In this part I wanted to find out at which pressure the density of V3Ag (Cu3Au type) reaches 7.83 g/cm³, within 0.02 g/cm³. To answer this I ran calculations with PET-MAD-S 1.6 in UPET 0.3.1. The settings available to me were 0, 2.5, 5 and 7.5 GPa, and no others.

At 0 GPa, where I began, the value came out as 7.49 g/cm³. The value so far was too low. Since pressure raises the density, I moved to 2.5 GPa, which gave 7.60 g/cm³. I drew a straight line through my last two results, which crosses the target near 7.7 GPa. The nearest setting available was 7.5 GPa, giving 7.83 g/cm³. Since this lies within the tolerance, I took it as the final result and stopped.

For reference, the table gives each of these runs in the sequence I ran them.

```
pressure (GPa)  density (g/cm³)
0                          7.49
2.5                        7.60
7.5                        7.83
```